Matching a wanted bulk modulus within crystals of three elements

Which of 15 crystals of three elements has a bulk modulus of 112.50 GPa, within 9.00 GPa? We answer this one candidate at a time. Each calculation uses PET-OMat-S in UPET. Earlier calculations give the volume per atom of each candidate. The table lists these values.

| candidate | volume per atom (Å³) |
|---|---|
| Li8Te3S (Pm-3m) | 20.99 |
| ZnCd3N (Pm-3m) | 19.95 |
| In2AsP (Pmn2_1) | 28.00 |
| TiTaO4 (P-42_1m) | 11.49 |
| TaNb4C5 (Amm2) | 11.72 |
| Sr2PdPt3 (R-3m) | 20.46 |
| Zn2CdO3 (P6_3mc) | 13.84 |
| In3BP4 (P-43m) | 21.89 |
| PrFeS3 (cubic perovskite) | 18.92 |
| CuPd5Sn2 (Pmm2) | 16.10 |
| Zn3Te2S (P3m1) | 26.36 |
| VMo2N3 (Pmn2_1) | 9.67 |
| GaNi4Ge3 (Im-3m) | 12.85 |
| Zr5TiN6 (Pmmm) | 11.76 |
| ZrNb3N4 (R-3m) | 11.30 |

We limit the rule to crystals of three elements. For these, earlier results show that a larger volume per atom mostly means a lower bulk modulus. The next candidate is chosen accordingly. We start with ZrNb3N4. The result is 264.86 GPa. The result lies above the target. So we move to a larger volume per atom. Sr2PdPt3, with 20.46 Å³, gives 103.80 GPa. That is the crystal we wanted. The search took two runs.